We seek the share of I replaced by F at which RbI (rock salt) has a volume per atom of 44.6 Å³. A deviation of 1.0 Å³ is accepted. The volume per atom is calculated with PBEsol, using SIESTA. The choice of setting is limited. A run can be made at 0, 25, 50, 75 and 100 % only.

The search starts at 75 %, which gives 32.4 Å³. This is too low. One run does not show which way to go. A second run is therefore made at 25 %. It gives 44.4 Å³. That value falls within the tolerance, and the search stops here.